**Which share of Cd replaced by Mg gives CdS (zinc blende) the right band gap**

So, for CdS (zinc blende): which share of Cd replaced by Mg brings its band gap to 1.3 eV, to within 0.1 eV? We'll work it out with PBEsol+D3(BJ), using SIESTA. The runs are limited to 0, 25, 50, 75 and 100 %, with nothing in between.

At 50 %, the result is 2.2 eV. That's too high, and from one run we can't tell which way to go, so we try 0 %. It gives 1.3 eV. So we're within the tolerance, and that ends the search.